We look for the thickness of a film with (001) faces that gives Tc (fcc) a work function of 4.29 eV, within 0.02 eV, using PBE+rVV10L calculations in VASP. All geometries had first been relaxed with PBE, a different method from the one used here. The available runs cover 3.9, 7.7, 11.6 and 15.5 Å and nothing in between.

A first run at 15.5 Å returns 4.64 eV. The search began at one boundary of the settings, where the value proved too high. Moving to the only side left, it tries 7.7 Å and finds 4.54 eV.

The direction was right, but the step was too short. A run at 3.9 Å, further along, yields 4.30 eV. With the target reached within the tolerance, no further runs are needed. In total the search took three runs.

All of the runs discussed above are gathered here in the order they were performed.

\begin{tabular}{lr}
\hline
thickness (Å) & work function (eV) \\
\hline
15.5 & 4.64 \\
7.7 & 4.54 \\
3.9 & 4.30 \\
\hline
\end{tabular}